A target surface energy among films that contain sodium

Among 10 films that contain sodium, the aim is to find one with a surface energy of 0.426 J/m², within 0.030 J/m². The surface energy is calculated with PET-MAD-S 1.6+D3(BJ) in UPET 0.3.1, one candidate at a time. The mean nearest-neighbour distance of every candidate is known from earlier calculations. The following table collects these values.

<table>
<tr><th>candidate</th><th>crystal structure</th><th>film</th><th>mean nearest-neighbour distance (Å)</th></tr>
<tr><td>NaSnN(11-20)</td><td>P6_3mc</td><td>8.3 Å</td><td>2.17</td></tr>
<tr><td>NaLi2Sc3N3Cl3(010)</td><td>Cm</td><td>5.0 Å</td><td>2.09</td></tr>
<tr><td>NaBiS2(010)</td><td>Fdd2</td><td>5.8 Å</td><td>2.59</td></tr>
<tr><td>Na3Li3I2Cl4(110)</td><td>P2/m</td><td>6.9 Å</td><td>2.48</td></tr>
<tr><td>Na6BiSb(11-20)</td><td>P-6m2</td><td>10.7 Å</td><td>3.06</td></tr>
<tr><td>Na4ZnCdS4(001)</td><td>I222</td><td>21.8 Å</td><td>2.54</td></tr>
<tr><td>Na2PdC2(11-20)</td><td>P-3m1</td><td>4.5 Å</td><td>1.87</td></tr>
<tr><td>NaF(001)</td><td>rock salt</td><td>6.9 Å</td><td>2.28</td></tr>
<tr><td>NaS(11-20)</td><td>P6_3/mmc</td><td>11.1 Å</td><td>2.46</td></tr>
<tr><td>NaBr(001)</td><td>rock salt</td><td>5.9 Å</td><td>2.91</td></tr>
</table>

Among films that contain sodium, a larger mean nearest-neighbour distance mostly goes with a smaller value of the surface energy, according to earlier results. The search uses this relation.

First, NaBr(001) is examined. Its surface energy is 0.257 J/m². The result is below the target. Moving to a smaller mean nearest-neighbour distance leads to NaBiS2(010), whose mean nearest-neighbour distance is 2.59 Å. The calculation gives 0.410 J/m². This is the crystal that was looked for. No further candidate needs to be examined.